This section determines the pressure for which Si3N4 (I-43d) attains a maximum zone-centre phonon frequency without LO shift of 942 cm⁻¹, to within 2 cm⁻¹, using PBEsol calculations in VASP 6.6.1. Runs can be carried out only at 0, 2, 4, 6 and 8 GPa, so the answer has to be found among these settings.

The search begins at 0 GPa, where the result is 921 cm⁻¹. With the first run at an extreme setting and its value too low, all remaining choices lay on one side. Of these, 4 GPa was taken next. Its result was 938 cm⁻¹. This moved towards the target without reaching it. Continuing in the same direction, a run at 8 GPa gives 955 cm⁻¹. With the target somewhere between the values at 4 GPa and 8 GPa, the search continues at 6 GPa, where the result is 947 cm⁻¹. The target of 942 cm⁻¹ lies between the results for 4 GPa and 6 GPa, which are neighbouring settings, yet neither result falls within the tolerance. The closest is 4 GPa, with 938 cm⁻¹. A straight line between the two results reaches the target at about 4.9 GPa.